Using the unnamed code with r2SCAN, we search for the biaxial strain in the (001) plane that brings the strain normal to the plane of InCuSe2 (I-42d) to -2.02 % within 0.20 %. The accessible settings are restricted to -1.5, -0.75, +0.75 and +1.5 %.

The run at +0.75 % returns -0.96 %.

The value is too high. Since a crystal that is stretched in a plane usually gets thinner across it, the next setting is +1.5 %, which gives -1.93 %.

This is within tolerance, and the search ends.